We want the biaxial strain in the (001) plane at which KLaTi2O6 (Amm2) has a volume per atom of 11.593 Å³, within 0.030 Å³. To find it, runs are made with PET-MAD-S 1.6 in UPET 0.3.1. Runs are possible at -2, -1, 0, +1 and +2 % and at no other settings.

Starting at 0 %, we obtain 11.912 Å³. The value so far is too high. Since stretching a crystal usually gives it more volume, the next setting to try is -2 %, which gives 11.588 Å³.

The result falls within the tolerance, so no further runs are needed. In all, two runs were made. To reach 11.593 Å³ exactly, interpolation between the runs suggests a setting of about -1.97 %.